Finding the pressure at which In2SbP (P3m1) reaches a target volume per atom

We look for the pressure at which In2SbP (P3m1) has a volume per atom of 27.088 Å³. A difference of 0.090 Å³ is allowed. The runs use LDA in Quantum ESPRESSO. We can only run the calculation at 0, 1, 2, 3 and 4 GPa. No other settings are available.

The first setting is 0 GPa. It gives 28.864 Å³.

From physics we know that pressure lowers the volume per atom. The current value is too high, so we move to 1 GPa. The result is 28.368 Å³.

By a straight line through the last two runs, the target lies near 3.6 GPa. The nearest setting is 4 GPa. It yields 27.117 Å³.

That is within the tolerance, so the search stops here.